For Hg3PbTe3Se (P4/mmm), the pressure is sought at which the lattice parameter c comes to 5.78 Å (within 0.01 Å). Calculations with PET-OMAD-S in UPET were used for this. Only a fixed set of settings can be used for the runs, namely 0, 1.5, 3, 4.5 and 6 GPa.

A first calculation was made at 0 GPa, giving 5.93 Å. The value so far is too high. Since pressure usually shortens the lattice parameters, the next run uses 1.5 GPa, which gives 5.89 Å. A linear estimate from the last two runs puts the target at about 5.6 GPa. The closest setting available, 6 GPa, was used and gives 5.78 Å. This falls within the tolerance, so the search is complete after three runs.